The aim is to find the share of Pb replaced by Cd at which PbSe (rock salt) has a transverse speed of sound of 1.70 km/s to within 0.02 km/s. Each run is a PET-OMAD-S calculation in UPET. No settings other than 0, 25, 50 and 75 % can be run.

At 75 %, the first calculation yields 1.92 km/s. Too high a value from the first run, made at the outermost setting, leaves one side to search. Running 50 % next yields 1.80 km/s. By a linear estimate, the target lies at about 29 %. The next run uses 25 %, the nearest available, and gives 1.71 km/s. This is within the tolerance, so the search ends after three runs.

The runs, in the order in which they were made:

```
share replaced (%),transverse speed of sound (km/s)
75,1.92
50,1.80
25,1.71
```